Which of 10 crystals that contain aluminium has a minimum direct gap of 2.4 eV, within 0.1 eV? The candidates were calculated one at a time with PW91 in GPAW to answer this. Before these calculations, all structures were relaxed with PBEsol.

The mean atomic mass, already known for each candidate, is listed in the following table.

| candidate | structure | mean atomic mass (u) |
|---|---|---|
| GaAlN2 | Pm | 31.18 |
| Al2GaAsP2 | P3m1 | 43.43 |
| Al5GaSb4P2 | Cm | 62.80 |
| Al4Ga4As5P3 | Pm | 53.40 |
| AlGa2InSb4 | Pmm2 | 96.04 |
| AlF3 | R-3c | 20.99 |
| Al3InCd2O8 | Cm | 39.18 |
| AlIn3O6 | Cm | 46.74 |
| AlGaCu2O4 | P-3m1 | 35.97 |
| InAlN2 | Pmn2_1 | 42.45 |

Earlier results for crystals that contain aluminium show that those with a higher mean atomic mass mostly have a smaller minimum direct gap, and this guided the choice of candidates.

The first calculation, for AlIn3O6, gives a minimum direct gap of 1.8 eV.

The value is too low, which points to a crystal with a lower mean atomic mass, and InAlN2, whose mean atomic mass is 42.45 u, yields 1.1 eV.

Contrary to the rule of thumb, InAlN2 takes the value further from the target, which shows that the mean atomic mass does not decide everything, and the search continues. As the result falls short of the target, GaAlN2, with a lower mean atomic mass of 31.18 u, is calculated next and gives 2.4 eV.

That matches 2.4 eV within the tolerance, so this crystal is the one being looked for.